The task is to find the share of B replaced by Al at which BN (zinc blende) has a transverse speed of sound of 6.397 km/s, to within 0.100 km/s. The calculations use PBE in VASP. Keep in mind that runs are possible only at 0, 25, 50, 75 and 100 %.

We begin with 0 %, which gives 10.509 km/s. With the first run at one end of the range giving too high a value, the search can only continue toward the other end. The next step is 25 %, which yields 8.396 km/s. A linear estimate from the last two runs puts the target near 49 %. We run at 50 %, the closest available setting, and get 7.296 km/s. Fitting a straight line through the last two results gives about 70 %. The next run is at 75 %, as close as we can get, and it gives 6.671 km/s. We moved in the right direction, just not far enough. The next run, at 100 %, gives 6.145 km/s. Between 75 % and 100 % there is no further setting to try, and neither of them comes within the tolerance of the target, even though 6.397 km/s lies between their results. The closer one is 100 %, giving 6.145 km/s. Drawing a straight line between the two results, the target is reached at about 88 %.